Finding the pressure at which Ca2PI (R-3m) reaches a given minimum optical phonon frequency

For Ca2PI (R-3m), the pressure was sought at which the minimum optical phonon frequency equalled 96.5 cm⁻¹ to within 2.0 cm⁻¹. The runs used PBEsol in Quantum ESPRESSO. The set of settings at which runs could be made was restricted to 0, 2, 4 and 8 GPa.

The search began at 0 GPa, which gave 70.6 cm⁻¹. A value that was too low came from the first run, which had used the setting at the end of the range. The search therefore continued with 2 GPa on the only side left, and this run gave 83.9 cm⁻¹. The last two runs, joined by a straight line, pointed to about 3.9 GPa. At 4 GPa, the closest available setting, the result was 95.3 cm⁻¹. This met the tolerance, and no further runs were needed. In total, three runs were made.